Goal of this search: a volume per atom of 27.11 Å³ for Ga2TeSe (P-6m2), with a tolerance of 0.02 Å³. The setting varied is strain along [1-100] under uniaxial stress. Calculations use PBE+D3(BJ) in VASP. Only a limited set of settings is available. It consists of -1.6, -0.8, 0, +0.8 and +1.6 %.

Run one is at 0 %. It yields 27.24 Å³.

We know that stretching a crystal usually gives it more volume. The current value is too high. This points to -0.8 % as the next setting. The result is 27.12 Å³. Close enough. The target of 27.11 Å³ is reached, and the search ends after two runs.